## NaLiNb2O6 (R3): adjusting shear strain between [0001] and [1-100] to reach a given minimum direct gap

The task in this entry is to find the shear strain between [0001] and [1-100] at which the minimum direct gap of NaLiNb2O6 (R3) comes to 3.130 eV, with a tolerance of 0.006 eV. I use PBE in CP2K. I can only run calculations at the following settings: 0, +0.75, +1.5 and +2.25 %.

I start at 0 % and obtain 3.252 eV. I began at an extreme setting, and the value came out too high. That leaves the settings on a single side, and of these I take +0.75 % next. The result is 3.211 eV. On a straight line through the last two runs the target lies at about +2.23 %, so I go to +2.25 %, the nearest setting on offer. It gives 3.132 eV. This is within the tolerance, so I stop here.

The table below gathers every run from this entry, in the order I carried them out.

```
strain (%)	minimum direct gap (eV)
0	3.252
0.75	3.211
2.25	3.132
```